## Which biaxial strain in its plane gives ZrTiPtS6 (single layer) the wanted ionisation energy

At which biaxial strain in its plane does the ionisation energy of ZrTiPtS6 (single layer) reach 6.32 eV, within 0.01 eV? We answer this with RPBE calculations in GPAW. The crystal structures had been relaxed with r2SCAN before these calculations. Runs are possible only at 0, +0.75, +1.5 and +3 %, so the answer is limited to these settings.

The search begins at 0 %, which gives 6.07 eV. Run one was made at the edge of the available settings. Its value was too low, which leaves settings on one side only. Setting +1.5 % comes next and gives 6.20 eV. The straight line through the last two results meets the target at roughly +2.88 %. Running at the nearest setting, +3 %, gives 6.31 eV. This is within the tolerance, so the search stops here.